Using BLYP in Quantum ESPRESSO 7.5, we searched for the biaxial strain in its plane giving a band gap of 0.57 eV for Sc2TeSe2 (single layer), to within 0.02 eV. Before these calculations, the crystal structures were relaxed with PBE. Only the settings -1.5, -0.75, 0, +0.75 and +1.5 % were accessible to the calculations.

Starting at -1.5 %, we obtained 0.47 eV. With the first run at one end of the range and its value too low, the remaining settings all lay on one side. We ran -0.75 % next and obtained 0.56 eV. That result lay close enough to the target of 0.57 eV, so no further runs were made.